This entry records a search for the biaxial strain in the (0001) plane that brings the in-plane stress of Pd2TeSe (P-6m2) to 1.27 GPa, with a tolerance of 0.20 GPa. Each run uses PET-MAD-S 1.6 in UPET. The settings open to calculation are limited to -2, -1, +1 and +2 %.

The first run, at +2 %, gives 2.44 GPa.

At this stage the result is too high. It is known that more stretching needs more tensile stress, so the search moved to -1 %, which gave -1.22 GPa.

A straight line through the last two runs reaches the target at about +1.0 %. The nearest available setting is +1 %, which gives 1.26 GPa.

The result is within the tolerance, and no further runs are needed.